To find the thickness of a film with (11-20) faces that brings the mean nearest-neighbour distance of GaAlN2 (P3m1) to 1.8424 Å, within a tolerance of 0.0002 Å, a sequence of PBEsol calculations was run with VASP. In practice this question can only be addressed at 4.7, 6.3, 7.9 and 9.4 Å, since these are the only settings at which runs are possible.

A calculation at 6.3 Å provides the starting value of 1.8431 Å.

The result exceeds the target, but one run alone does not reveal which way to move, so a further calculation at 7.9 Å follows and gives 1.8606 Å.

As the previous step moved away from the target, the search turns to the opposite side, at 4.7 Å, where the result is 1.8425 Å.

The result is therefore close enough to the target, and the search concluded after three runs.